# Crystals of four elements: picking a crystal with the desired effective hole mass

Among 10 crystals of four elements, I looked for one with an effective hole mass of 0.92 mₑ to within 0.06 mₑ, running PBEsol in VASP on one candidate after the other. The table lists the band gap for each candidate, as obtained in earlier calculations.

```
candidate            band gap (eV)
Zn6Cd2Se3S5 (P3m1)           0.767
ZrTi2GeO8 (I-4m2)            1.807
HfSnN2F2 (P-4m2)             1.608
SrAg4Se2I2 (P4/mmm)          0.905
CaZrPb2O6 (P4mm)             1.013
ThPbI2Br4 (Cc)               2.731
KYSO (P2/m)                  2.128
KNaLi2Te2 (Pccm)             2.263
AlCuSi2O6 (C2/c)             2.619
Pb5Te2SeS2 (I4mm)            0.453
```

The choice follows a trend seen in earlier results for crystals of four elements: those with a larger band gap mostly have a larger effective hole mass as well. The first candidate is Pb5Te2SeS2, with an effective hole mass of 0.26 mₑ. Too low. The next candidate is CaZrPb2O6, whose band gap is larger at 1.013 eV, and it gives 1.11 mₑ. Drawing a straight line through the last two results gives a band gap of roughly 0.888 eV. The closest remaining match is SrAg4Se2I2 at 0.905 eV, with a result of 0.42 mₑ. The closest we got was 1.11 mₑ for CaZrPb2O6. Based on the computed values and the rule the search followed, the band gap we are looking for should lie between 0.905 eV and 1.013 eV. There is no untried candidate in that range, so the search stops here.